To find a crystal among 12 films with (10-10) faces whose ionisation energy is 6.41 eV, within 0.10 eV, we run PBEsol calculations in SIESTA for one candidate at a time. Before these calculations, all structures were relaxed with PBE.

For each candidate the band gap is already known from earlier calculations. These values are collected below.

| candidate | crystal structure | film | band gap (eV) |
|---|---|---|---|
| Sc2AlN3(10-10) | – | 8 Å, Sc at the surface | 0.7 |
| Sn2PbS3(10-10) | P-3m1 | 7.2 Å | 0.5 |
| BN(10-10) | wurtzite | 11.1 Å | 3.7 |
| ScAlN2(10-10) | R-3m | 3.5 Å | 1.6 |
| CdTe(10-10) | P3_221 | 13.3 Å | 1.1 |
| Mg2CdO3(10-10) | P-3m1 | 5.4 Å | 0.2 |
| SiGe(10-10) | R-3m | 4.6 Å, H-capped | 2.0 |
| ScAl3O6(10-10) | P-3m1 | 10.9 Å | 3.1 |
| Lu2Sc4Al3N9(10-10) | – | 8 Å, Lu at the surface | 0.5 |
| NbGaC2(10-10) | P6_3mc | 8.9 Å | 0.1 |
| SiC(10-10) | P6_3mc | 8.0 Å, H-capped | 2.7 |
| Y2Sc4Al3N9(10-10) | – | 8 Å, Y at the surface | 0.4 |

Earlier results help here. Among films with (10-10) faces, those whose band gap is larger mostly have an ionisation energy that is higher, and this guides the choice.

1. The search opens with ScAl3O6(10-10), whose ionisation energy is 6.30 eV.
2. Since the result is too low, we move to BN(10-10), whose band gap of 3.7 eV is larger. Its result is 6.47 eV.

It matches the target of 6.41 eV, and the search stops with this crystal.